Which of 9 crystals of space group P-43m that contain sulfur has a band gap of 0.39 eV, within 0.09 eV? This is found by calculations with LDA in GPAW, one candidate at a time. Earlier work provides volume per atom for each candidate, as listed in the following table.

| candidate | volume per atom (Å³) |
|---|---|
| Hg4SeS3 | 25.48 |
| VCu3S4 | 18.12 |
| Hg4TeS3 | 26.68 |
| Hg4Te3S | 30.93 |
| Be4SeS3 | 14.49 |
| NbCu3S4 | 19.18 |
| TaCu3S4 | 19.30 |
| NbAg3S4 | 24.81 |
| Be4Se3S | 15.80 |

Among crystals of space group P-43m that contain sulfur, a larger volume per atom has mostly been found together with a smaller band gap. The choice of candidates is guided by this.

1. A first calculation is made for Be4SeS3. It gives 2.37 eV.
2. The value is too high. The next candidate, Hg4SeS3, has a larger volume per atom (25.48 Å³). For it, 0.00 eV is obtained.
3. The target is placed at a volume per atom of about 23.67 Å³ by a straight line. The nearest candidate left is NbAg3S4, with 24.81 Å³. It gives 1.58 eV.

The search ends without a match. From the results so far and the search rule, the wanted crystal should have a volume per atom between 24.81 Å³ and 25.48 Å³. No untried candidate falls in this range. The closest result was obtained for Hg4SeS3, at 0.00 eV.